Among 13 crystals that contain palladium, we look for one that reaches a mean nearest-neighbour distance of 2.5056 Å, within 0.0200 Å, calculating each candidate with PBE in the unnamed code. We start from the mean atomic mass of each candidate, which the table gives:

| candidate | mean atomic mass (u) |
|---|---|
| FeCoPd2 (P4/mmm) | 81.90 |
| CoPd2RuSi8 (R-3m) | 49.79 |
| Pd2Si (antifluorite) | 80.31 |
| Co2NiPdGe4 (Pm) | 71.69 |
| GaNiAgPd (Cm) | 85.68 |
| Ni3PdSi4 (P2_1/m) | 49.35 |
| Fe2PdPt (Pmmm) | 103.30 |
| Fe3CoNiPd (Amm2) | 65.26 |
| BaSrPd4Sb4 (C2/m) | 113.77 |
| CoNi2Pd (C2/m) | 70.68 |
| Fe2Pd3Pt3 (Fmm2) | 127.02 |
| PdPtSi (P3m1) | 109.86 |
| AgAu2Pd (F-43m) | 152.06 |

Among crystals that contain palladium, a higher mean atomic mass mostly goes with a larger mean nearest-neighbour distance, as earlier results show. The search uses this to choose its candidates. We begin with Ni3PdSi4 and obtain 2.3142 Å. The result lies below the target. We therefore turn to GaNiAgPd, whose mean atomic mass of 85.68 u is higher, and obtain 2.6354 Å. Joining the last two results by a straight line, we expect the target at a mean atomic mass of about 71.00 u. CoNi2Pd, at 70.68 u, lies nearest and gives 2.5153 Å. This crystal is therefore the one the search looks for.